### Matching a wanted minimum direct gap within crystals of space group R3m

Goal: find, among 11 crystals of space group R3m, one with a minimum direct gap of 0.293 eV (±0.070 eV). Each candidate is calculated in turn with HSE06 in the unnamed plane-wave code. All structures had been relaxed with PBE+D3(BJ) before these runs. Candidates and their known mean atomic mass:

\begin{tabular}{lr}
\hline
candidate & mean atomic mass (u) \\
\hline
BiAsTe2Se & 123.61 \\
ScBiTe2Se & 117.62 \\
BiSbTe2Se & 132.98 \\
Ga2TeSe & 86.50 \\
KYI2F2 & 69.97 \\
WTeSe & 130.14 \\
MoTeSe & 100.84 \\
InSe & 96.90 \\
Sb2TeSeS & 96.43 \\
CaMg2HgO4 & 44.16 \\
TaSbC2 & 81.68 \\
\hline
\end{tabular}

Going by past results for crystals of space group R3m, those with a higher mean atomic mass mostly show a smaller minimum direct gap, and the candidate is chosen accordingly.

Starting with Sb2TeSeS: 0.829 eV. Since the value is too high, the next candidate is ScBiTe2Se, whose mean atomic mass is higher (117.62 u). Result: 0.946 eV. That went against the rule of thumb: ScBiTe2Se is further from the target, so more than the mean atomic mass matters. Since the value is too high, the next candidate is WTeSe, whose mean atomic mass is higher (130.14 u). Result: 1.915 eV. The result of WTeSe moved away from the target, so the mean atomic mass is only part of the picture. Since the value is too high, the next candidate is BiSbTe2Se, whose mean atomic mass is higher (132.98 u). Result: 0.273 eV. This crystal fits, so the search stops.